Which of the niobium vacancies in crystals that contain silicon meets the defect formation energy requirement

Which of 8 niobium vacancies in crystals that contain silicon has a defect formation energy of 1.858 eV, within 0.090 eV? To answer this, the defect formation energy is calculated with PBEsol in VASP for one candidate after another. Previous calculations provide the maximum shift of a host atom for all candidates, summarised here.

```
candidate,crystal structure,defect,max. shift of a host atom (Å)
TiNbSi4,Amm2,"Nb vacancy, cell of 29 atoms",0.21
TiNbMoSi6,P2,"Nb vacancy, cell of 35 atoms",0.16
NbSi2,P6_222,"Nb vacancy, cell of 26 atoms",0.15
HfTiNb2Si4,R3m,"Nb vacancy (site 1 of 2), cell of 31 atoms",0.27
NbSiC2,P3m1,"Nb vacancy (site 1 of 3), cell of 47 atoms",0.15
NbSiAs,P4/nmm,"Nb vacancy, cell of 23 atoms",0.08
NbWSi4,Cmmm,"Nb vacancy, cell of 35 atoms",0.13
Nb2MoSi6,C222,"Nb vacancy, cell of 35 atoms",0.16
```

In earlier results for niobium vacancies in crystals that contain silicon, the maximum shift of a host atom and the defect formation energy mostly move in opposite directions, so that a larger maximum shift of a host atom tends to mean a lower defect formation energy. The candidates are picked with this in mind.

The search begins with the Nb vacancy in NbSi2. Its defect formation energy is 4.114 eV. That is too high. A candidate with a larger maximum shift of a host atom is needed, so the Nb vacancy in HfTiNb2Si4 (0.27 Å) comes next and gives 1.892 eV. With this result, the search for a crystal near 1.858 eV is complete.